The question is which biaxial strain in the (001) plane brings the volume per atom of RuSi (CsCl type) to 12.486 Å³, within 0.030 Å³. Calculations with PBEsol in VASP answer it. The available settings are -1.6, -0.8, 0, +0.8 and +1.6 %. No others can be run.

Run one is at 0 %. It gives 12.329 Å³. So far the result is too low. Since stretching a crystal usually gives it more volume, the next setting is +1.6 %. It gave 12.621 Å³. Fitting a straight line to the last two points puts the target at about +0.86 %. The run at +0.8 %, the nearest option, gives 12.472 Å³. The value falls inside the tolerance. The search took three runs in all.